Finding a crystal with a wanted band gap among crystals of space group Cm

Here we look for a crystal with a band gap of 1.0 eV, within 0.1 eV, among 10 crystals of space group Cm. One candidate at a time is calculated with r2SCAN using GPAW. Before these calculations, the crystal structures had been relaxed with PBEsol.

As a starting point, the known mean atomic mass of every candidate is listed in the table below.

| candidate | mean atomic mass (u) |
|---|---|
| Al3GaO6 | 25 |
| Al3GaInAs5 | 64 |
| AlGa5N6 | 38 |
| Ga5SbAs2P4 | 62 |
| NaLuC4 | 41 |
| Si3GeC2 | 30 |
| GaInN2 | 53 |
| Si8GePb3 | 77 |
| Al3Ga2InAs3P3 | 54 |
| ScNbSiGeTe8 | 105 |

What do earlier results for crystals of space group Cm tell us? Mostly, a higher mean atomic mass goes together with a smaller band gap, and we will let this guide the choice.

First on the list is Ga5SbAs2P4, which gives a band gap of 0.2 eV. That falls short, so the next candidate is GaInN2, with a lower mean atomic mass of 53 u. Its result is 0.8 eV. Because the result is too low, we choose NaLuC4, whose mean atomic mass of 41 u is lower. Its result is 2.5 eV. After three runs, it is time to take stock. The rule behind the search, together with the results we have, places the wanted mean atomic mass between 41 u and 53 u. No candidate that is still untried lies in that range. Of everything computed, GaInN2 came nearest, at 0.8 eV.